**A target ionisation energy among films with (110) faces**

We search 11 films with (110) faces for an ionisation energy of 6.11 eV, within 0.10 eV, calculating one candidate after another with PBE as implemented in GPAW 26.7.0.

The table below summarizes what earlier calculations give for the band gap of each candidate.

| candidate | crystal structure | film | band gap (eV) |
|---|---|---|---|
| Sc2Al2InN5(110) | C2/m | 11.7 Å | 0.683 |
| InCuSe2(110) | I-42d | 4.1 Å | 1.181 |
| Al2AsP(110) | – | 8 Å, As at the surface | 1.212 |
| In2AsP(110) | I-42d | 12.9 Å | 0.731 |
| KNaCl2(110) | – | 8 Å, K at the surface | 4.357 |
| Pb2ClOF(110) | Cmme | 5.3 Å | 3.020 |
| C(110) | diamond | 16.4 Å, H-capped | 1.991 |
| LiCl(110) | rock salt | 14.6 Å | 5.167 |
| FeSbO4(110) | I4_1md | 9.4 Å | 0.155 |
| K2BrCl(110) | P4/mmm | 6.6 Å | 4.603 |
| Li5I3Br2(110) | – | 11 Å, Br at the surface | 3.261 |

For films with (110) faces, a larger band gap has mostly gone along with a higher ionisation energy in earlier results. That trend guides which candidate to try. Starting with LiCl(110), the calculation gives 6.76 eV. Too high, so a smaller band gap is called for. The next choice is KNaCl2(110), at 4.357 eV, and it yields 5.59 eV. A straight line through the last two results puts the target at a band gap of about 4.717 eV. Of the remaining candidates, K2BrCl(110) (4.603 eV) comes closest, and it gives 6.13 eV. That settles it: this is the crystal the search set out to find.